**Share of Th replaced by Sc as a control parameter for the density of Th (fcc)**

For Th (fcc), we look for the share of Th replaced by Sc that gives a density of 8.37 g/cm³, accepting a deviation of 0.50 g/cm³. The runs are done with the unnamed plane-wave code at the r2SCAN level. Keep in mind that calculations are possible at 0, 25, 50, 75 and 100 % and at no other settings.

Run 1 is made at 75 %. Result: 5.73 g/cm³.

That is too low. With one run we cannot tell which way to go, so a second run is made at 50 %. It gives 8.06 g/cm³. This lies within the tolerance around the target of 8.37 g/cm³, so the search ends after two runs.